# The lattice parameter c of NiWSi (Amm2) as a function of the pressure

Using UPET with PET-OMAD-S, we search for the pressure at which the lattice parameter c of NiWSi (Amm2) comes to 8.0353 Å within 0.0050 Å. The choice is restricted to the settings 0, 3, 6 and 12 GPa, since runs are possible at these values only.

At 6 GPa, the starting point, the result is 7.9786 Å. It is well established that pressure usually shortens the lattice parameters. With the current value too low, the sensible next choice is 0 GPa, and it yields 8.0349 Å. With the result inside the tolerance around the target of 8.0353 Å, the search is complete.